### Finding a crystal with a given mean nearest-neighbour distance among crystals that contain barium

Which of 11 crystals that contain barium has a mean nearest-neighbour distance of 2.731 Å, to within 0.050 Å? Calculations with MACE-MPA-0 in MACE 0.3.16, one candidate at a time, answer this.

We already have the mean atomic mass for all the candidates. It is given in the table below.

| candidate | mean atomic mass (u) |
|---|---|
| Ba2YCu3O6 (P4/mmm) | 54.18 |
| BaTiAlBO6 (R3) | 31.90 |
| BaLi2Si (Pmmn) | 44.82 |
| BaSrO4 (Cmmm) | 48.16 |
| BaSO4 (F-43m) | 38.90 |
| Ba3Cd2As4 (C2/m) | 104.06 |
| BaNa2S2 (P-3m1) | 49.49 |
| BaPd2As2 (I4/mmm) | 100.00 |
| BaMgIrO4 (I4mm) | 59.69 |
| Ba2AlOsSe6 (Fm-3m) | 96.57 |
| BaCd2Sb2 (P-3m1) | 121.13 |

For crystals that contain barium, previous results suggest that the mean nearest-neighbour distance is usually larger when the mean atomic mass is higher. This steers the search.

The first candidate is BaSrO4, and its mean nearest-neighbour distance comes out as 1.881 Å.

The result is too low. Choosing a higher mean atomic mass, we take BaPd2As2, whose mean atomic mass is 100.00 u, and get 2.771 Å.

This crystal is the one sought, which ends the search after two runs.